So, for SiC (wurtzite): which thickness of a hydrogen-capped film with (10-10) faces brings its band gap to 2.57 eV, to within 0.04 eV? We'll work it out with LDA, using Quantum ESPRESSO. The runs are limited to 5.3, 8, 10.6 and 13.3 Å, with nothing in between.

First try: 5.3 Å, which gives 3.27 eV. Too high on the first try, and that was at the end of the range, so there is nothing further in that direction. We go to 10.6 Å, which comes out at 2.59 eV. That's within the tolerance of the target, so we can stop here.